### GaN (zinc blende): the share of Ga replaced by Al required for a specified lattice parameter a

The aim was to find the share of Ga replaced by Al at which the lattice parameter a of GaN (zinc blende) reached 4.367 Å within 0.007 Å. This was determined from r2SCAN calculations in VASP 6.6.1. The grid of settings comprised 0, 25, 50, 75 and 100 % only.

Starting at 75 %, we obtained 4.401 Å. As the first result lay above the target and its dependence on the setting was not yet known, the next run was made at 50 %. This gave 4.437 Å. A linear estimate from the last two runs placed the target near 99 %, so the next run was made at 100 %, the closest available setting. It gave 4.367 Å. The value was within the tolerance, and the search was complete after three runs.